## Dependence of the density of ZrHfN2 (P-3m1) on strain along [11-20] under uniaxial stress

For ZrHfN2 (P-3m1), the strain along [11-20] under uniaxial stress is sought at which the density comes to 10.777 g/cm³, with a tolerance of 0.009 g/cm³. The runs are LDA calculations performed in VASP. Within the present scheme, calculations are possible exclusively at -1.5, -0.75, 0, +0.75 and +1.5 %.

The search begins at 0 %, where the value is 10.873 g/cm³.

The current value is too high. It is known that stretching a crystal usually lowers its density. The search therefore moves to +0.75 %, which yields 10.827 g/cm³.

A linear estimate from the last two runs gives about +1.57 %. Since +1.5 % is the nearest available setting, it is used next, yielding 10.781 g/cm³.

Since this is within the tolerance, the search terminates here, having required three runs.